## Thickness of a film with (001) faces and the density of states near the Fermi level of W2MoSi6 (C2/m)

Problem: determine the thickness of a film with (001) faces that gives W2MoSi6 (C2/m) a density of states near the Fermi level of 0.48 states/eV per atom ± 0.01 states/eV per atom. Method: WC, as run in SIESTA. The structures used here come from an earlier relaxation with PBE. Only the settings 4.5, 8.9, 13.4 and 17.9 Å can be computed.

A first calculation at 4.5 Å gives 0.56 states/eV per atom. An extreme setting was used first, and the value it produced is above the target. Because no setting lies further out, the search proceeds inward to 8.9 Å, which gives 0.49 states/eV per atom. Since this value is within the tolerance, no further run is needed. In total, the search took two runs.